Search for the pressure that gives TaNbO4 (Cmmm) a target density

At which pressure does TaNbO4 (Cmmm) have a density of 7.95 g/cm³? A deviation of up to 0.03 g/cm³ is accepted. The search uses MACE-MPA-0 calculations run in MACE 0.3.16. No runs can be made at settings other than 0, 5, 10 and 20 GPa.

At 0 GPa, the first run gives 7.70 g/cm³. The last result was too low. It follows from physics that pressure raises the density. The search accordingly proceeds to 5 GPa. The run gives 7.87 g/cm³. The last change helped but fell short. The next setting, 10 GPa, lies further in the same direction. It gives 8.02 g/cm³. Between 5 GPa and 10 GPa there is no further setting. Their results enclose the target of 7.95 g/cm³. Each result is outside the tolerance. The nearest is 10 GPa. It gives 8.02 g/cm³. The target would be reached at about 7.7 GPa on a straight line.